# Which of the films that contain oxygen has the required ionisation energy

The task is to find a crystal with an ionisation energy of 8.172 eV, within 0.200 eV, among 14 films that contain oxygen. The ionisation energy of each candidate is computed separately with vdW-DF-cx in VASP 6.6.1. The geometries used here come from an earlier relaxation with PBE. The band gap of each candidate is known from earlier calculations and is listed below.

```
candidate     crystal structure    film  band gap (eV)
SiO2(001)              P4_12_12  10.6 Å            3.6
In2O3(010)                 Pbcn  11.2 Å            0.2
SiGeO4(110)              C222_1  15.2 Å            3.9
AlPO4(001)                 P2_1   9.0 Å            3.8
YNbO4(001)                 P2/c  10.6 Å            3.4
ZrO2(100)              P4_2/nmc   5.4 Å            2.6
HfO2(001)                rutile  19.4 Å            3.4
Cu2O(111)                 Pn-3m   5.0 Å            0.7
MgTiO3(0001)                R-3  18.7 Å            2.1
ZnO(10-10)             wurtzite   5.7 Å            1.3
LaYO3(11-20)               P3m1   7.6 Å            2.4
HfTiO4(010)                  Pc   5.0 Å            3.3
HfSnO4(101)            I4_1/amd   9.7 Å            1.9
MgPbO2(100)              P4/nmm   6.4 Å            2.1
```

The choice is guided by a trend seen in earlier results for films that contain oxygen: a larger band gap mostly comes with a higher ionisation energy. We begin with MgTiO3(0001) and obtain 4.428 eV. This is too low, so a crystal with a larger band gap is tried next: AlPO4(001), whose band gap is 3.8 eV. It gives 7.910 eV. A linear estimate based on the last two runs points to a band gap of about 3.9 eV. SiGeO4(110), at 3.9 eV, is the nearest remaining choice and gives 8.347 eV. The result meets the target of 8.172 eV, so this is the crystal that was looked for.